Which pressure gives KLuS2 (R-3m) a band gap of 2.247 eV? A deviation of up to 0.005 eV is accepted. The band gap is calculated with PBE in FLEUR. Runs are possible only at 0, 0.5, 1 and 2 GPa.

We start at 0 GPa and get 2.352 eV.

The value from the first run is too high. That run used an extreme setting, so every remaining setting lies on one side. We try 1 GPa next and get 2.298 eV.

The linear estimate from the last two runs is about 1.94 GPa. We take 2 GPa, the nearest available, and obtain 2.245 eV.

This is within the tolerance. The search ends.